The search concerned Hf2TiSnO8 (Immm): at which strain along [010] under uniaxial stress would its effective hole mass be 1.797 mₑ, within 0.006 mₑ? It was carried out with PBEsol in VASP. Calculations could be performed at -0.75, 0, +0.75 and +1.5 %, and at these settings alone.

At 0 %, the first calculation yielded 1.845 mₑ. The value was too high. Since one run alone did not indicate the direction, a second one followed at -0.75 %, giving 1.795 mₑ. With this value inside the tolerance, the search was complete after two runs. Between the runs, a value of exactly 1.797 mₑ was estimated to lie at about -0.720 %.